**Which of the sheets that contain tellurium has the wanted ionisation energy**

We seek, among 11 sheets that contain tellurium, one with an ionisation energy of 5.327 eV (tolerance 0.030 eV). Candidates are calculated one by one with HSE06 in VASP 6.6.1. The crystal structures had previously been relaxed with r2SCAN+D3(BJ). For reference, earlier calculations provide the band gap of every candidate:

| candidate | form | band gap (eV) |
|---|---|---|
| ThTe3 | single layer | 1.47 |
| WMoTeSe3 | 2 layers | 1.44 |
| MnBi2Te4 | 2 layers | 1.23 |
| CrGeTe3 | single layer | 1.00 |
| Sb2Te3 | single layer | 1.07 |
| InTe | turned 180°, Te over Te | 1.86 |
| Bi2Te3 | single layer | 1.44 |
| Bi4Sb2Te9 | single layer | 1.14 |
| MoTeSe | 2 layers | 1.57 |
| Bi2Te2S | 2 layers | 1.08 |
| ThTe2I2 | 2 layers | 1.85 |

Earlier results suggest that, for sheets that contain tellurium, a larger band gap usually comes with a higher ionisation energy, so we choose accordingly. We begin with WMoTeSe3, which gives 4.963 eV. The result is too low, so a crystal with a larger band gap comes next: ThTe2I2, with a band gap of 1.85 eV. It gives 5.902 eV. A straight line through the last two results puts the target at a band gap of about 1.60 eV. Of those left, MoTeSe is nearest (1.57 eV) and gives 5.319 eV. We have found the crystal matching 5.327 eV, after three runs.